**Search over strain along [0001] under uniaxial stress for the wanted volume per atom of Mn3W2Si (P6_3/mmc)**

This part of the work searches over strain along [0001] under uniaxial stress for Mn3W2Si (P6_3/mmc) until its volume per atom matches 12.28 Å³ to within 0.01 Å³, using MACE-MPA-0 calculations in MACE. The available settings are -3.6, -2.4, -1.2 and 0 %, and nothing in between can be run.

First up is the run at 0 %, which gives 12.42 Å³. So far the result is too high. Since stretching a crystal usually gives it more volume, we moved to -2.4 % next, and that gave 12.32 Å³.

Following a straight line through the last two runs, the target should be near -3.4 %. At -3.6 %, the nearest setting available, we get 12.28 Å³. That is within the tolerance, so the search ends here after three runs.